We searched 14 crystals that contain phosphorus for a minimum optical phonon frequency of 54.0 cm⁻¹ (tolerance 7.0 cm⁻¹), calculating one candidate after another with PBEsol in VASP 6.6.1. Previous calculations provide the volume per atom for every candidate, listed below.

\begin{tabular}{lrr}
\hline
candidate & structure & volume per atom (Å³) \\
\hline
Al2InSbP2 & I-4m2 & 24.80 \\
MnPtP & half-Heusler & 16.07 \\
MgCd2AsP & P3m1 & 20.94 \\
LiMgP & half-Heusler & 17.72 \\
AlIn2P3 & I-4m2 & 23.59 \\
B2PN & Pmn2\_1 & 8.55 \\
SrLiGaP2 & I-4m2 & 19.23 \\
Pt2P & antifluorite & 15.39 \\
ScAlP2 & P3m1 & 22.94 \\
B6Sb5P & P31m & 16.65 \\
Ga2In2SbP3 & Amm2 & 24.71 \\
CdHgPBr & Pmm2 & 29.17 \\
Al4SbAs2P & R3m & 23.77 \\
MgAgP & P4/nmm & 17.26 \\
\hline
\end{tabular}

Among earlier results for crystals that contain phosphorus, those with a larger volume per atom mostly have a lower minimum optical phonon frequency, which guides the choice here.

1. Starting with MgAgP, we obtain 66.2 cm⁻¹.
2. The result is above the target, so we moved to LiMgP, whose volume per atom is larger at 17.72 Å³. It gives 307.2 cm⁻¹.
3. With LiMgP the result drifted away from the target, against expectation from the volume per atom. So the volume per atom is not all that counts, and we went on. Since the result is too high, we go to a larger volume per atom: CdHgPBr, at 29.17 Å³, gives 50.3 cm⁻¹.

So this is the one, and the search is complete after three runs.